Screening crystals of space group Imm2 for a chosen transverse speed of sound

One at a time, 13 crystals of space group Imm2 are calculated with PET-OMat-S in UPET until one has a transverse speed of sound of 3.445 km/s, within 0.100 km/s.

Earlier calculations supply the following values of mean nearest-neighbour distance:

| candidate | mean nearest-neighbour distance (Å) |
|---|---|
| Al2GaIn2N5 | 1.96 |
| GaInBP3 | 2.25 |
| In3Sb2P | 2.69 |
| Al3Sb2P | 2.49 |
| LaZnCu | 2.79 |
| FeCoPd | 2.49 |
| Si3GeSn2 | 2.52 |
| Hg5Te4Se | 2.81 |
| NiPtMo | 2.65 |
| ZnCd2Hg2Te5 | 2.82 |
| B7As2P3N2 | 1.87 |
| HfVAsP | 2.52 |
| Si2GeSnC2 | 2.07 |

In earlier results for crystals of space group Imm2, mean nearest-neighbour distance and transverse speed of sound mostly move in opposite directions, a larger mean nearest-neighbour distance coming with lower values of transverse speed of sound. The next candidate is chosen accordingly.

The first result, for B7As2P3N2, is 5.573 km/s. This is above the target. A candidate with a larger mean nearest-neighbour distance should help, and Al3Sb2P has one, at 2.49 Å. Its result is 2.996 km/s. That is too low, so a crystal with a smaller mean nearest-neighbour distance comes next: GaInBP3, with 2.25 Å. It gives 3.422 km/s. The search ends with GaInBP3, at 3.422 km/s, after three runs.